Among 15 films with (100) faces that contain silicon, which one has a work function equal to 4.96 eV, to within 0.06 eV? We answer this by calculating the work function of candidates in turn, using PBE in VASP. We begin with the mean nearest-neighbour distance of each candidate, known from previous calculations and set out below.

| candidate | crystal structure | film | mean nearest-neighbour distance (Å) |
|---|---|---|---|
| Pt2SiGe(100) | Pmn2_1 | 9.1 Å | 2.434 |
| LaPd2Si2(100) | I4/mmm | 8.6 Å | 2.577 |
| SrAuSi3(100) | I4mm | 8.9 Å | 2.616 |
| YTiSi(100) | P4/nmm | 10.1 Å | 2.739 |
| Si2SeO3(100) | – | 8 Å, Se at the surface | 1.881 |
| Ti2Si3Ge(100) | C2 | 8.5 Å | 2.556 |
| HfSiTe(100) | P4/nmm | 5.5 Å | 2.703 |
| BaCa2Si3(100) | – | 8 Å, Ca at the surface | 2.824 |
| CoNiSi2(100) | P2_1 | 13.4 Å | 2.285 |
| Co2NiSi6(100) | Immm | 5.7 Å | 2.307 |
| TiPdSi2(100) | Pmn2_1 | 5.9 Å | 2.504 |
| NiPtSiGe(100) | Pmn2_1 | 3.6 Å | 2.386 |
| SrSi(100) | Cmcm | 4.8 Å | 2.764 |
| CoNiSi4(100) | C2/m | 6.2 Å | 2.290 |
| Ti2PdPtSi2(100) | Pmn2_1 | 7.6 Å | 2.466 |

For films with (100) faces that contain silicon, earlier results indicate that the work function is mostly smaller where the mean nearest-neighbour distance is larger. We let this steer the search.

We begin with TiPdSi2(100), and its work function is found to be 4.57 eV. The target has not been reached, and so the next choice is NiPtSiGe(100), with a smaller mean nearest-neighbour distance (2.386 Å). This gives 4.81 eV. Drawing a straight line through the two most recent results, we expect the target near a mean nearest-neighbour distance of 2.312 Å. The closest remaining candidate is Co2NiSi6(100), at 2.307 Å, which yields 4.87 eV. A straight line through the last two results puts the target at a mean nearest-neighbour distance of about 2.189 Å. Of the candidates left, CoNiSi2(100) (2.285 Å) comes nearest, and it gives 4.93 eV. This is the crystal that meets the target of 4.96 eV, and we stop after four runs.